**Matching a desired ionisation energy within films with (10-10) faces**

Among 13 films with (10-10) faces, we look for one with an ionisation energy of 2.0 eV within 0.1 eV. The ionisation energy is calculated for one candidate at a time with r2SCAN in VASP 6.6.1.

Previous calculations give the band gap of all candidates. They are shown in the following table.

| candidate | crystal structure | film | band gap (eV) |
|---|---|---|---|
| GaAs(10-10) | wurtzite | 10.3 Å | 1.353 |
| CdS(10-10) | NiAs type | 13.2 Å | 0.999 |
| AcN(10-10) | wurtzite | 7.3 Å | 0.407 |
| Mg3Zn2CdO6(10-10) | P31m | 10.0 Å | 2.234 |
| ZnO(10-10) | wurtzite | 8.5 Å | 1.377 |
| AlN(10-10) | wurtzite | 10.8 Å | 3.174 |
| MgZnO2(10-10) | R-3m | 3.5 Å | 1.923 |
| ThNa2F6(10-10) | P-62m | 20.7 Å | 7.213 |
| MgS(10-10) | P6_3mc | 6.9 Å | 3.371 |
| MgZn3Cd2S6(10-10) | P31m | 5.9 Å | 2.953 |
| BP(10-10) | wurtzite | 8.3 Å | 0.908 |
| Ga6SbAs5(10-10) | P31m | 18.2 Å | 1.065 |
| CdSe(10-10) | wurtzite | 7.5 Å | 1.731 |

We rely on a trend found in earlier results for films with (10-10) faces. A larger band gap there mostly comes with a higher ionisation energy. This trend informs which candidate to try. Starting with GaAs(10-10), the result is 5.1 eV. The value lies above the target. The next choice is AcN(10-10), with a smaller band gap of 0.407 eV. It gives 2.0 eV. The crystal therefore meets the target. No further candidates were examined.